Films with (11-20) faces: selection of a candidate by surface energy

This search examines 11 films with (11-20) faces for a surface energy of 2.55 J/m², with a tolerance of 0.06 J/m². Each candidate is calculated individually with PBEsol, using GPAW.

Earlier calculations provide the mean nearest-neighbour distance for every candidate, as given in the following table.

\begin{tabular}{lrrr}
\hline
candidate & crystal structure & film & mean nearest-neighbour distance (Å) \\
\hline
AlGeP(11-20) & P3m1 & 7.8 Å & 2.36 \\
MgCdTe2(11-20) & P3m1 & 9.2 Å & 2.75 \\
Cd2SeS(11-20) & R3m & 6.3 Å & 2.50 \\
Zn3SeS2(11-20) & P3m1 & 3.9 Å & 2.26 \\
La2SO2(11-20) & P-3m1 & 6.0 Å & 2.42 \\
Al2SbAs(11-20) & P3m1 & 12.5 Å & 2.50 \\
Co2NiSi6(11-20) & P-3m1 & 5.6 Å & 2.29 \\
SnPb2Se3(11-20) & P-3m1 & 6.4 Å & 2.88 \\
CaSiGe(11-20) & R3m & 9.7 Å & 2.60 \\
CdSnAs2(11-20) & R-3m & 8.0 Å & 2.71 \\
MoB2(11-20) & P6/mmm & 10.6 Å & 1.94 \\
\hline
\end{tabular}

Earlier results for films with (11-20) faces show that those with a larger mean nearest-neighbour distance mostly have a lower surface energy. This guides the choice of candidates. The search begins with SnPb2Se3(11-20), which gives 0.56 J/m². The value is below the target. A smaller mean nearest-neighbour distance is therefore sought, and Zn3SeS2(11-20) (2.26 Å) is calculated next, giving 0.39 J/m². The result for Zn3SeS2(11-20) moved away from the target, contrary to the rule of thumb. The mean nearest-neighbour distance is evidently not the only factor, and the search continues. As the result falls short of the target, the next candidate should have a smaller mean nearest-neighbour distance. MoB2(11-20), at 1.94 Å, is chosen and yields 2.54 J/m². This result matches the target within the tolerance, so the crystal is the one being looked for. The search required three runs.